# Crystals that contain boron with a given minimum direct gap

The minimum direct gap of 12 crystals that contain boron is calculated one by one with r2SCAN in VASP until one comes to 3.5 eV within 0.3 eV.

The table lists the volume per atom of every candidate, taken from earlier calculations.

```
candidate,volume per atom (Å³)
In2B3N5 (Imm2),9.002
BN (zinc blende),5.896
Al5B2N7 (R3m),9.175
Al2BAsP2 (Imm2),18.062
Y3Sc2BN6 (P3m1),12.041
AlBN2 (Pmn2_1),8.017
LiBC (P6_3/mmc),7.584
Al2GaB3P6 (P3m1),15.875
B2O3 (P3_121),9.113
Al5BAs6 (P3m1),21.433
B4SbAsP2 (Pmm2),13.612
Sc3Al2BN6 (Amm2),11.228
```

Among crystals that contain boron, a larger volume per atom has mostly gone with a smaller minimum direct gap in earlier results. The choice of the next candidate relies on this, within crystals that contain boron only. First candidate: Y3Sc2BN6, giving 1.3 eV. The next candidate, AlBN2, has a smaller volume per atom of 8.017 Å³ and gives 5.2 eV. The last two results, joined by a straight line, point to a volume per atom of about 9.771 Å³. Of the remaining crystals, Al5B2N7 (9.175 Å³) is nearest, with 4.4 eV. By linear estimate from the last two results, the target lies near a volume per atom of 10.478 Å³. The closest remaining candidate, Sc3Al2BN6 at 11.228 Å³, gives 1.5 eV. Search ended without a match. The results so far and the search rule place the wanted crystal at a volume per atom between 9.175 Å³ and 11.228 Å³, but none of the untried candidates falls in that range. The closest result was that of Al5B2N7, at 4.4 eV.